Among 9 crystals of space group P3m1, the crystal with a formation energy of -1.110 eV/atom, within 0.060 eV/atom, was searched for by calculating candidates individually with PBEsol in SIESTA.

Values of mean nearest-neighbour distance for each candidate, taken from earlier calculations, are listed below.

| candidate | mean nearest-neighbour distance (Å) |
|---|---|
| CdHgSeS | 2.5621 |
| InAu2SnSb | 2.8168 |
| Zn5CdO6 | 1.9813 |
| RbKGeF6 | 2.0669 |
| Li4S3O | 2.2222 |
| K2NaNb3S9 | 2.4975 |
| NbVCN | 2.1091 |
| InAgAuSn | 2.8149 |
| ZnCoSO | 2.0401 |

In previous work on crystals of space group P3m1, crystals with a larger mean nearest-neighbour distance were found for the most part to have a higher formation energy. This observation informed the order in which candidates were examined.

1. The first candidate, K2NaNb3S9, gave a formation energy of -1.042 eV/atom.
2. Since the value was too high, Li4S3O was calculated next, its mean nearest-neighbour distance of 2.2222 Å being smaller. The result was -1.113 eV/atom.

This crystal thus satisfies the target of -1.110 eV/atom and concludes the search.